### Determination of the biaxial strain in the (100) plane at which NiCu (P4/mmm) attains a prescribed maximum zone-centre phonon frequency without LO shift

The question addressed here is which biaxial strain in the (100) plane yields a maximum zone-centre phonon frequency without LO shift of 258 cm⁻¹ for NiCu (P4/mmm), within 2 cm⁻¹. It is answered by PBE calculations in the unnamed plane-wave code. The settings accessible to the calculations are restricted to 0, +1.5, +3 and +4.5 %.

At 0 %, a value of 271 cm⁻¹ is obtained.

Since the value at the extreme setting used first was too high, the search was continued on the only remaining side, with +3 %. A value of 242 cm⁻¹ was obtained.

A linear estimate from the last two runs places the target at about +1.3 %. The calculation is therefore performed at +1.5 %, the closest available setting, and yields 257 cm⁻¹.

This is within the tolerance of the target, 258 cm⁻¹, and the search was ended after three runs.